Objective: the biaxial strain in the (100) plane at which Sr2I2O (Ibam) has a volume per atom of 33.032 Å³, to within 0.004 Å³. Method: PBE as implemented in VASP 6.6.1. Calculations are available only at the following settings: -0.5, 0, +0.5 and +1 %.

At 0 %, the initial calculation yields 33.042 Å³.

The current value is too high. Since stretching a crystal usually gives it more volume, the next run uses -0.5 % and gives 33.023 Å³.

Neither -0.5 % nor 0 %, two neighbouring settings whose results enclose the target of 33.032 Å³, comes within the tolerance. -0.5 % is closest, with 33.023 Å³. By linear interpolation, the target would be reached at about -0.26 %.